Share of Cl replaced by Br as a control on the mean nearest-neighbour distance of LiH2ClO (Cmcm)

We ask at which share of Cl replaced by Br the mean nearest-neighbour distance of LiH2ClO (Cmcm) reaches 1.431 Å, within 0.002 Å, and answer this with calculations using PBEsol in ABINIT 10.8.3. Only the settings 0, 25, 50, 75 and 100 % enter the calculations, so the answer must come from among them.

A first run at 0 % returns 1.419 Å. The initial run, at the extreme setting, undershoots. Since nothing lies further out, the search continues inward with 50 %, which returns 1.440 Å.

Drawing a straight line through the two latest results puts the target near 29 %. At 25 %, the closest setting on offer, the result is 1.430 Å. With this result inside the tolerance, the search concludes.